The aim was a density of 5.455 g/cm³ for Sr2Ti2Sb2OF2 (I4/mmm), within 0.005 g/cm³, by varying the biaxial strain in the (001) plane. Calculations used PBEsol in the unnamed code. Only 0, +0.75, +1.5 and +2.25 % are available as settings for the runs.

At 0 %, the result is 5.486 g/cm³.

The current result is too high. Because stretching a crystal usually lowers its density, the search moved to +1.5 %, which gave 5.421 g/cm³.

From a straight line through the last two results, the target lies at about +0.72 %. At +0.75 %, the closest setting, the value is 5.453 g/cm³.

This is within the tolerance, and the search ends.